Among 11 crystals that contain scandium, the search looks for one whose transverse speed of sound comes to 4.299 km/s, give or take 0.100 km/s, calculating candidates one by one with MACE-MPA-0 in MACE.

The table below lists the mean atomic mass of each candidate, which is already known.

| candidate | structure | mean atomic mass (u) |
|---|---|---|
| ScAlO3 | R3c | 24 |
| SrSc2NbO6 | Pmc2_1 | 37 |
| LaLuSc2O6 | P-3m1 | 50 |
| Sc3S2N | Immm | 35 |
| Sc4CN3 | Pm-3m | 29 |
| ScTaZnRe | F-43m | 119 |
| ScAl3Cd2O8 | R-3m | 34 |
| Sc2AlInO6 | R3 | 33 |
| ScZr3 | Cu3Au type | 80 |
| ScAl2N3 | Cc | 23 |
| Sc2GaInO6 | P-3m1 | 37 |

Among crystals that contain scandium, the mean atomic mass and the transverse speed of sound tend to move in opposite directions in earlier results, so a higher mean atomic mass points to a lower transverse speed of sound. This helps decide where to look.

1. The first candidate is SrSc2NbO6, and its transverse speed of sound comes out at 3.460 km/s.
2. That is too low, so the next candidate should have a lower mean atomic mass: ScAl2N3, with 23 u. It gives 4.832 km/s.
3. A straight line through the last two results puts the target at a mean atomic mass of about 28 u. Of the crystals left, Sc4CN3 comes closest with 29 u, and it gives 5.685 km/s.
4. Contrary to the rule of thumb, Sc4CN3 lands further from the target, a reminder that the mean atomic mass does not tell the whole story. The search continues from here. Being too high, the result points towards a higher mean atomic mass, so Sc3S2N is tried next. Its mean atomic mass is 35 u, and it yields 4.301 km/s.

With that, the target of 4.299 km/s is met within the tolerance, and the search has found its crystal after four runs.